Calculations with HSE06@PBE, done in GPAW 26.7.0, are used to find the strain along [110] under uniaxial stress at which the band gap of HfGeO4 (I4_1/a) comes to 5.89 eV, within a tolerance of 0.01 eV. These calculations start from structures that had already been relaxed with PBE. For reference, the available settings are 0, +0.75, +1.5 and +2.25 %, and no others.

We begin at 0 %, which gives 5.94 eV. A value above the target at the outermost setting leaves settings on one side only. The next, +0.75 %, yields 5.90 eV. After two runs, the answer is +0.75 %, where the value is 5.90 eV, in agreement with the target of 5.89 eV.